Among 9 crystals that contain boron, we seek one with a formation energy of 0.38 eV/atom to within 0.03 eV/atom, calculating the formation energy with RPBE in SIESTA 5.4.2 for one candidate at a time. Previously computed values of the volume per atom are collected for all candidates in the following table.

```
candidate    structure  volume per atom (Å³)
ReB2              Pmmn                 9.310
BSb        zinc blende                19.079
BN            wurtzite                 6.025
InB6Sb7            R3m                21.921
B2PN              P3m1                 9.005
Ru2BSb            P2_1                16.162
B2PN             P-4m2                 8.921
In3B5C            Amm2                13.446
Mg3B5C            Amm2                 9.493
```

In the case of crystals that contain boron, earlier work shows that a larger volume per atom is largely associated with a higher formation energy, and the search is steered accordingly.

B2PN (P3m1) is calculated first and gives -0.29 eV/atom. As this falls short of the target, a crystal with a larger volume per atom is chosen next: Ru2BSb, with 16.162 Å³, which gives 0.22 eV/atom. The last two results, joined by a straight line, point to a volume per atom of about 18.407 Å³. Among the candidates left, BSb is nearest, with 19.079 Å³, and gives 0.36 eV/atom. After three runs, BSb is found to give 0.36 eV/atom, within tolerance of the target.